## Searching crystals that contain aluminium for a chosen band gap

The task is to find, among 8 crystals that contain aluminium, a crystal whose band gap is 3.416 eV, to within 0.100 eV. Each candidate is calculated in turn with PBEsol in VASP.

Each candidate's formation energy has been calculated before, and the values are summarised below.

| candidate | formation energy (eV/atom) |
|---|---|
| LaYAl2O6 (P-3m1) | -3.253 |
| Mn4AlGaB4 (Cmmm) | -0.461 |
| TiAlCoAg (Pmmm) | -0.147 |
| Al3As2P (P3m1) | -0.474 |
| MgAl2AgAu2 (P-3m1) | -0.413 |
| LaLuAl2O6 (P4/nbm) | -3.417 |
| TiAlNi4 (F-43m) | -0.432 |
| AlAsS4 (I-4) | -0.409 |

For crystals that contain aluminium, a higher formation energy has mostly gone together with a smaller band gap in earlier results. We use this to decide which candidate to try. The first candidate is Mn4AlGaB4, with a band gap of 0.000 eV. As the value falls short of the target, a crystal with a lower formation energy is chosen next. This is LaLuAl2O6, at -3.417 eV/atom, and the result is 3.440 eV. This matches the target within the tolerance, so this crystal is the one we were looking for.